# Crystals that contain gallium screened for a given mean nearest-neighbour distance

This search went through 12 crystals that contain gallium to find one with a mean nearest-neighbour distance of 2.5614 Å, within 0.0200 Å, with the mean nearest-neighbour distance obtained for each candidate in turn from PBE+D3(BJ)-ATM calculations in the unnamed plane-wave code.

The mean atomic mass of each candidate was already known and is listed below.

| candidate | mean atomic mass (u) |
|---|---|
| GaTlSeS (P3m1) | 96.3 |
| Al2GaInN4 (P-6m2) | 36.8 |
| GaN (P6_3/mmc) | 41.9 |
| GaAgSeS (P3m1) | 72.2 |
| AlGaIn2O6 (P-6m2) | 42.2 |
| AlGaIn2S6 (P-6m2) | 51.9 |
| GaN (zinc blende) | 41.9 |
| GaCuSeS (P3m1) | 61.1 |
| GaN (wurtzite) | 41.9 |
| AlGaIn2AsP3 (Cm) | 61.8 |
| Sc3GaN4 (P4/mmm) | 32.6 |
| AlGaIn2Se6 (P-6m2) | 80.0 |

The choice of the next candidate followed earlier results for crystals that contain gallium, in which a higher mean atomic mass was mostly accompanied by a larger mean nearest-neighbour distance.

The calculation for the first candidate, AlGaIn2AsP3, gave 2.4343 Å. The value fell short of the target, so the search turned to a crystal with a higher mean atomic mass, GaAgSeS at 72.2 u. The result was 2.4487 Å. Because the last result was too low, AlGaIn2Se6, with a higher mean atomic mass of 80.0 u, was calculated next and gave 2.5744 Å. This was the crystal in question, found after three runs.